Finding the strain along [001] under uniaxial stress that gives TaPb2AsO6 (Amm2) the wanted band gap

For TaPb2AsO6 (Amm2) we search for the strain along [001] under uniaxial stress that gives a band gap of 0.666 eV within 0.020 eV. Each run is a revPBE calculation in SIESTA. Before these calculations, all structures had been relaxed with PBEsol. Runs are possible only at -2, -1, 0, +1 and +2 %.

The first run, at 0 %, gives 0.885 eV. Above target. To learn which way the value moves, we run at -1 % as well and obtain 0.779 eV. Drawing a straight line through the last two points puts the target near -2.1 %. So we go to -2 %, which gives 0.676 eV. This is within the tolerance, and the search is complete after three runs.